At which pressure does the volume per atom of W (bcc) reach 15.654 Å³, within 0.040 Å³? This was determined by PET-OMat-S calculations in UPET 0.3.1. The setting may take the values 0, 5, 10 and 15 GPa and no others.

Starting at 0 GPa, the calculation returns 16.168 Å³.

So far the value is too high. It is known that pressure lowers the volume per atom. The search therefore continues with 10 GPa, and the result is 15.661 Å³.

As this lies within the tolerance around the target value, 15.654 Å³, the search stops here after two runs.